Here the search runs over 8 crystals of space group Cc, seeking a band gap of 2.711 eV within 0.100 eV. We compute one candidate at a time, with G0W0@PBE in VASP 6.6.1. Structural relaxation was carried out earlier with r2SCAN and not repeated for these calculations.

For each candidate the mean atomic mass is known in advance, as shown in the following table.

```
candidate  mean atomic mass (u)
Ga3As2P                    65.0
ZnInSiN3                   41.7
SiO2                       20.0
LiAsSe2                    60.0
Si2Ge3Sn                   65.5
TiRuO3                     39.4
AlGaS3                     38.6
TiGeN2O                    32.9
```

Earlier results for crystals of space group Cc show that those with a higher mean atomic mass mostly have a smaller band gap. This guides the choice of the next candidate. For the first candidate, TiGeN2O, the calculation gives 4.350 eV. The value exceeds the target, so we turn to a crystal with a higher mean atomic mass. For ZnInSiN3, at 41.7 u, the result is 2.653 eV. Since the result lies within the tolerance, this is the crystal sought and no further candidates need checking.